## The strain along [001] under uniaxial stress that gives Ge3SnO8 (Cmmm) a chosen mean nearest-neighbour distance

Runs with rigid-ion Morse in LAMMPS search for the strain along [001] under uniaxial stress that brings the mean nearest-neighbour distance of Ge3SnO8 (Cmmm) to 1.9032 Å, within 0.0006 Å. At -4.5, -3, -1.5 and 0 % a run is possible, and at no other setting.

Starting at 0 % yields 1.9042 Å. The value so far is too high. Since stretching a crystal usually moves its atoms apart, the next setting is −1.5 %. It gives 1.9028 Å. That is within the tolerance of the target, so the search ends.